# Dependence of the density of states near the Fermi level of Nb3AlC2 (P6_3/mmc) on the biaxial strain in the (0001) plane

At what biaxial strain in the (0001) plane does the density of states near the Fermi level of Nb3AlC2 (P6_3/mmc) come to 0.298 states/eV per atom, within 0.006 states/eV per atom? To find out, calculations were run with r2SCAN+D3(BJ) in the unnamed plane-wave code. Structural relaxation was done separately, with r2SCAN, before the properties were calculated. Calculations are available only at the settings -2, -1, 0, +1 and +2 %.

The search begins at 0 %, where the result is 0.267 states/eV per atom.

This is too low. A single run does not show which way the setting should move, so a second run is made at +1 %. It gives 0.296 states/eV per atom. Since this value is within the tolerance of the target value, no further runs are needed.